This section reports on a search for the biaxial strain in the (100) plane at which AlGa3In2N6 (Cm) attains a band gap of 0.984 eV, with a tolerance of 0.004 eV. All runs use PBE in Quantum ESPRESSO. Only the settings -1.2, 0, +1.2 and +2.4 % are open to calculation in the present work.

The initial run was made at 0 % and produced 0.970 eV.

The value falls short of the target, but from one run it cannot be told which way to go. A second calculation at +1.2 % was carried out for this reason and yielded 0.944 eV.

On a straight-line estimate through the last two results, the target lies at about −0.6 %. The next run was therefore made at −1.2 %, the nearest possible setting, and gave 0.984 eV.

The tolerance is met, and the search is accordingly closed.